Take NbVO5 (Cm). We change its biaxial strain in the (001) plane until the band gap is 1.683 eV, within 0.008 eV. The calculations are PBEsol, done in the unnamed plane-wave code. Nothing between the listed points is computed. The available settings are -1.5, 0, +1.5 and +3 %.

The first run is at -1.5 %. It gives 1.785 eV. With the extreme setting yielding an excessive value in the first run, the remaining candidates all lie on a single side. The subsequent calculation at +1.5 % returns 1.627 eV. From a straight line through the last two runs, the target sits at roughly +0.4 %. Running at 0 %, the closest option, gives 1.682 eV. This is close enough to 1.683 eV. We are done, after three runs.